Searching among films with (11-20) faces for a chosen electron affinity

Which of 16 films with (11-20) faces reaches an electron affinity of 3.44 eV, within 0.10 eV? To answer this, I computed the electron affinity of one candidate at a time with PBE in GPAW. The following table gives the previously calculated band gap for each candidate.

| candidate | crystal structure | film | band gap (eV) |
|---|---|---|---|
| GeTe(11-20) | R3m | 16.9 Å | 0.66 |
| La2WO6(11-20) | R-3 | 9.6 Å | 2.97 |
| LuYO3(11-20) | P3m1 | 5.5 Å | 2.15 |
| CsRbI2(11-20) | R-3m | 5.4 Å | 3.71 |
| GaInP2(11-20) | R3m | 8.1 Å | 1.45 |
| LiCl(11-20) | wurtzite | 11.8 Å | 5.87 |
| K2NaCl3(11-20) | P-3m1 | 4.3 Å | 4.53 |
| BeSnAs2(11-20) | R3m | 8.0 Å | 0.39 |
| CsMgCl3(11-20) | P6_3/mmc | 7.4 Å | 4.75 |
| Sc2CS(11-20) | P3m1 | 5.7 Å | 1.01 |
| Li2ICl(11-20) | R-3m | 10.0 Å | 3.60 |
| HgZnTe2(11-20) | R3m | 9.0 Å | 1.07 |
| Li3LaSeC(11-20) | P3m1 | 10.1 Å | 0.98 |
| KNaCl2(11-20) | R-3m | 6.4 Å | 4.10 |
| AlBPN(11-20) | P3m1 | 7.9 Å | 1.73 |
| TaGaC2(11-20) | R3m | 3.4 Å | 0.83 |

For films with (11-20) faces, previous results indicate that the electron affinity is mostly smaller when the band gap is larger. This guided my selection. My first calculation was for CsRbI2(11-20), giving 1.70 eV. With the result too low, I selected TaGaC2(11-20), which has a smaller band gap of 0.83 eV. It yielded 3.39 eV. This agrees with 3.44 eV within the tolerance, so no further candidates needed to be examined.